# The biaxial strain in the (001) plane at which GaAlN2 (P-4m2) reaches a chosen maximum zone-centre phonon frequency without LO shift

We look for the biaxial strain in the (001) plane that brings the maximum zone-centre phonon frequency without LO shift of GaAlN2 (P-4m2) to 660 cm⁻¹, allowing a deviation of 3 cm⁻¹. The runs are PBE calculations carried out in VASP. Here the available settings are -2, -1, 0, +1 and +2 %, and results exist for no others.

At -1 %, the first run gives a value of 684 cm⁻¹. Since the result is too high and a single point gives no direction, a second run at +1 % is needed. It yields 658 cm⁻¹. This meets the target of 660 cm⁻¹ within the tolerance, which ends the search. By interpolation between the runs, the exact target of 660 cm⁻¹ corresponds to about +0.85 %.